### Finding the strain along [001] under uniaxial stress that gives CaIn2Si2 (P4mm) a specified mean nearest-neighbour distance

At which strain along [001] under uniaxial stress does the mean nearest-neighbour distance of CaIn2Si2 (P4mm) come to 2.7798 Å, within 0.0006 Å? Calculations with PBE+D4, carried out in VASP, are used to answer this. Calculations can be carried out only at the following settings: 0, +0.5, +1 and +1.5 %.

The initial calculation at +0.5 % yields 2.7830 Å. The current value is too high. It is known that stretching a crystal usually moves its atoms apart, so the search continues with 0 %, which yields 2.7794 Å.

This lies within the tolerance of the target value, and no further runs are needed. Interpolated between the runs, the value 2.7798 Å itself lies at about +0.056 %.